# Matching a wanted work function among films that contain aluminium

Which of 14 films that contain aluminium has a work function of 4.40 eV, within 0.04 eV? We calculate the work function for one candidate at a time, with PBE in GPAW.

For each candidate, the mean nearest-neighbour distance comes from earlier calculations. They are listed here.

```
candidate	crystal structure	film	mean nearest-neighbour distance (Å)
Al2Ru(110)	I4/mmm	13.4 Å	2.57
TiAl3Ga(001)	–	10 Å, Ga at the surface	2.71
TiAl6Mo(010)	C2/m	3.8 Å	2.62
GaAlAs2(110)	P4/mmm	5.4 Å	2.57
AlRh(110)	CsCl type	12.7 Å	2.56
Al3SbAs2(010)	Imm2	6.3 Å	2.51
Al3Pt2(0001)	P-3m1	5.2 Å	2.57
MgAl2(010)	Cmmm	18.9 Å	2.91
Al2Ga(001)	Immm	17.4 Å	2.85
AlAu(010)	P2_1/m	3.5 Å	2.48
HfAl3(100)	I4/mmm	4.0 Å	2.71
NaAlGe(100)	P4/nmm	10.5 Å	2.77
Al2Cu(101)	I4/mcm	9.5 Å	2.52
AlGa(100)	Aem2	9.1 Å	2.61
```

For films that contain aluminium, earlier results point one way. When the mean nearest-neighbour distance is larger, the work function is mostly smaller. That helps decide which candidate to try. NaAlGe(100) comes first. It gives 3.50 eV. The result is below the target. We turn to a crystal with a smaller mean nearest-neighbour distance: Al3SbAs2(010), at 2.51 Å. Its result is 4.90 eV. A linear estimate puts the ideal mean nearest-neighbour distance at about 2.60 Å. Among those left, AlGa(100) is nearest with 2.61 Å. It gives 4.13 eV. Too low. Al2Cu(101) has a smaller mean nearest-neighbour distance, namely 2.52 Å, so it comes next. It gives 4.52 eV. Fitting a straight line to the last two results gives a mean nearest-neighbour distance of about 2.55 Å. So AlRh(110) is next, at 2.56 Å. Its result is 4.87 eV. The result for AlRh(110) moved away from the target, against the rule of thumb. So the mean nearest-neighbour distance is not all that counts. The search goes on. To bring the value down, we need a larger mean nearest-neighbour distance. Al2Ru(110) has 2.57 Å and gives 4.39 eV. That matches the target of 4.40 eV. The search ends here, after six runs.